Selecting among crystals that contain sodium by their longitudinal speeds of sound

The aim is to find, among 10 crystals that contain sodium, one with a longitudinal speed of sound of 3.1 km/s to within 0.2 km/s. I compute the longitudinal speed of sound for one candidate at a time using PBEsol in the unnamed plane-wave code. For each candidate, earlier calculations provide the mean nearest-neighbour distance, which I list below.

```
candidate           mean nearest-neighbour distance (Å)
NaMnP (P4/nmm)                                   2.4712
NaIn (Fd-3m)                                     3.1662
Ba2Na3SrP3 (Amm2)                                3.0379
Na2TaNbO6 (P4/mmm)                               2.1331
NaGa2AgTe4 (I-4)                                 2.6861
NaLiAl2S4 (C222_1)                               2.3214
NaMgBO3 (C2/c)                                   1.6837
Cs2NaCuO2 (C2/m)                                 2.2082
Na2Zn (I4/mcm)                                   2.9325
Na6CdI8 (Fm-3m)                                  3.0995
```

Earlier results for crystals that contain sodium show that those with a larger mean nearest-neighbour distance mostly have a lower longitudinal speed of sound. I use this trend to guide the choice of the next candidate.

For the first candidate, NaLiAl2S4, the calculation gives 5.0 km/s.

Since the value is too high, the next candidate should have a larger mean nearest-neighbour distance. I take Na2Zn (2.9325 Å), which yields 3.6 km/s.

Following a straight line through the last two results, the target should lie near a mean nearest-neighbour distance of 3.1507 Å. The closest remaining candidate, NaIn at 3.1662 Å, gives 3.1 km/s.

The value agrees with 3.1 km/s within the tolerance, so this crystal is the answer to the search.